Here is how I found the pressure at which MnAu2 (I4/mmm) has a basal-plane Drude plasma energy of 6.618 eV, to within 0.020 eV. All runs were done with PBE in VASP. Runs are possible only at 0, 5, 10 and 15 GPa, so that is the set of settings to choose from.

At 0 GPa, the first calculation came out at 6.460 eV.

With the first run at the very end of the range and its value too low, there was just one direction left to go. 10 GPa came next and gave 6.650 eV.

Because the target falls between the values at 0 GPa and 10 GPa, the obvious next setting was 5 GPa, which gave 6.560 eV.

The search ended without a match. The target of 6.618 eV lies between the results for the neighbouring settings 5 GPa and 10 GPa, but neither comes within the tolerance. 10 GPa is the closer one, giving 6.650 eV. Interpolating linearly between the two, the target would be reached at about 8.2 GPa.